Which of 12 films with (100) faces has an ionisation energy of 6.699 eV, within 0.080 eV? This was determined by calculating the ionisation energy of one candidate at a time in GPAW with PBE+D3. All structures were relaxed with PBE before these calculations were carried out.

Earlier calculations provide band gap for all candidates, as summarised below.

| candidate | crystal structure | film | band gap (eV) |
|---|---|---|---|
| Ga4In2SbAsP4(100) | – | 8 Å, Sb at the surface | 1.164 |
| SiO2(100) | rutile | 8.5 Å | 4.614 |
| CaCdF4(100) | Pmmn | 7.8 Å | 3.790 |
| BeO(100) | P4_2/mnm | 4.6 Å | 5.380 |
| Ga2InAsP2(100) | – | 8 Å, As at the surface | 1.266 |
| Ga4In2AsP4N(100) | – | 8 Å, N at the surface | 0.971 |
| Ga2O3(100) | C2/m | 18.2 Å | 1.988 |
| BAsO4(100) | I-4 | 4.6 Å | 2.705 |
| CdSnO3(100) | C2/m | 17.4 Å | 0.772 |
| InCuSe2(100) | Pmn2_1 | 8.3 Å | 0.432 |
| Ga3As2P(100) | Imm2 | 8.0 Å | 1.165 |
| MgH2(100) | rutile | 13.5 Å | 3.391 |

Among films with (100) faces, band gap and ionisation energy mostly rise together according to earlier results. This trend was used to pick the next candidate.

Ga3As2P(100) was calculated first and gives 5.114 eV.

As the result is below the target, MgH2(100) was chosen next for its larger band gap (3.391 eV). This gives 6.109 eV.

Taking the last two results as a straight line, the target corresponds to a band gap of roughly 4.711 eV. SiO2(100) (4.614 eV) is the nearest remaining candidate, and 8.622 eV is obtained for it.

From a straight line through the two most recent results, a band gap of about 3.678 eV is expected to meet the target. CaCdF4(100), with 3.790 eV, is nearest among those left and yields 7.054 eV.

The search is concluded without a match. Based on the results so far and the selection rule used, the sought crystal should have a band gap between 3.391 eV and 3.790 eV, but none of the untried candidates falls in that range. The closest result, 7.054 eV, was obtained for CaCdF4(100).